Matching a target electron affinity within films with (010) faces

Our aim is a crystal with an electron affinity of 2.16 eV, within 0.06 eV, among 8 films with (010) faces. We calculate candidates one after the other with PBE0@PBE in GPAW. We relax the crystal structures with PBE before these calculations. Earlier calculations give the band gap for each candidate, as the table lists.

```
candidate,crystal structure,film,band gap (eV)
Zn2CdSe3(010),Imm2,18.7 Å,2.693
Pb5SeS4(010),C2/m,4.3 Å,3.109
Zn2SeS(010),Pmc2_1,6.8 Å,3.556
MgZnCd2Te4(010),Cm,6.9 Å,3.089
Al2Ga2InAs5(010),Cm,8.2 Å,2.468
Al2GaAsP2(010),Imm2,3.9 Å,3.321
Si2GeN4(010),P2_1/m,7.5 Å,2.941
Mg2ZnO3(010),Immm,4.3 Å,4.659
```

The choice follows a trend from earlier results for films with (010) faces: where the band gap is larger, the electron affinity is mostly smaller.

The search begins with Si2GeN4(010). Its electron affinity is 4.15 eV. To bring the value down, we take Mg2ZnO3(010), a crystal with a larger band gap of 4.659 eV. The result is 2.19 eV. After two runs, Mg2ZnO3(010) gives 2.19 eV and meets the target.